**Memo: share of In replaced by Al needed to reach a target formation energy for Ga3In5N8 (P-4)**

This memo reports a search for the share of In replaced by Al at which Ga3In5N8 (P-4) has a formation energy of −1.070 eV/atom, to within 0.050 eV/atom. All runs use PBE in VASP. Runs are available only at 0, 20, 60, 80 and 100 %.

Starting at 80 % yields −0.835 eV/atom. A second point is needed to find the direction, as the value is too high. At 100 % it is −1.042 eV/atom. That is within tolerance of the target, so the search stops here.